The aim is to find, among 9 crystals that contain cadmium, a crystal with a maximum zone-centre phonon frequency without LO shift of 641 cm⁻¹, to within 20 cm⁻¹. Each candidate is calculated in turn with PET-OMat-S in UPET 0.3.1. Earlier calculations give the mean nearest-neighbour distance of each candidate:

| candidate | mean nearest-neighbour distance (Å) |
|---|---|
| Ba2CdHgO4 (P4/mmm) | 2.27 |
| MgZn3Cd3Se7 (R3m) | 2.55 |
| Cd2Ge2Te3Se (Pmmm) | 2.95 |
| Mg3CdS4 (Pm-3m) | 2.66 |
| Cd2Pb2SeS3 (P3m1) | 2.69 |
| Cd2AsCl (R-3m) | 2.84 |
| CdAs2O6 (P-31m) | 1.92 |
| Cd3Ni3S4 (Pm) | 2.31 |
| ZnCd5SeS5 (P31m) | 2.50 |

For crystals that contain cadmium, earlier results show mean nearest-neighbour distance and maximum zone-centre phonon frequency without LO shift mostly moving in opposite directions: a larger mean nearest-neighbour distance usually means a lower maximum zone-centre phonon frequency without LO shift. I pick candidates accordingly.

The first candidate is Mg3CdS4, and its maximum zone-centre phonon frequency without LO shift comes out as 282 cm⁻¹.

That is too low, so I turn to a crystal with a smaller mean nearest-neighbour distance: Ba2CdHgO4, at 2.27 Å. It gives 584 cm⁻¹.

The result is below the target. Next is CdAs2O6, whose mean nearest-neighbour distance is smaller at 1.92 Å. It gives 704 cm⁻¹.

Search ended without a match. The results and the guiding rule point to a mean nearest-neighbour distance between 1.92 Å and 2.27 Å, but none of the remaining candidates falls in that interval. Closest result: Ba2CdHgO4, with 584 cm⁻¹.